## Selection by formation energy within a set of crystals that contain zirconium

The aim was to find, among 9 crystals that contain zirconium, a crystal whose formation energy equals -0.804 eV/atom to within 0.090 eV/atom. Each candidate was calculated in turn using MACE-MPA-0 in MACE 0.3.16.

The mean nearest-neighbour distance of each candidate, as obtained in earlier calculations, appears in the table below.

| candidate | structure | mean nearest-neighbour distance (Å) |
|---|---|---|
| ZrHfSe2O2 | Pmm2 | 2.252 |
| ZrHf2NbSi4 | Pmmm | 2.680 |
| Ba3ZrSn2O9 | P4/mmm | 2.269 |
| ZrVSe4 | Pc | 2.591 |
| ZrTiO4 | I4_1md | 1.985 |
| BaSrZrGeO6 | F-43m | 2.144 |
| ZrSiO4 | C2/m | 1.765 |
| ZrSnS4 | P-4m2 | 2.523 |
| Zr2CO | P4/mmm | 2.316 |

The selection relied on a trend seen in earlier results for crystals that contain zirconium, in which a larger mean nearest-neighbour distance usually accompanies a higher formation energy.

1. The initial candidate was Ba3ZrSn2O9, whose formation energy came out at -2.680 eV/atom.
2. With the result below the target, the search moved to ZrHf2NbSi4, whose mean nearest-neighbour distance is larger at 2.680 Å, and obtained -0.438 eV/atom.
3. Joining the last two results by a straight line gives a mean nearest-neighbour distance of approximately 2.613 Å for the target. The candidate nearest to this, ZrVSe4 (2.591 Å), returned -0.823 eV/atom.

This crystal thus satisfies the target of -0.804 eV/atom and concludes the search.